The question here is at which pressure the volume per atom of TiRu (CsCl type) reaches 14.52 Å³, within 0.01 Å³, and we answer it with PBE calculations in Quantum ESPRESSO. Now, runs can be done at 0, 1.5, 3 and 4.5 GPa, but not at any other setting.

Beginning at 0 GPa, the result is 14.62 Å³.

What we have so far is too high. Physics helps here: pressure lowers the volume per atom. Following that, the next setting is 1.5 GPa, and it gives 14.52 Å³. That is close enough, and with two runs made the search is finished.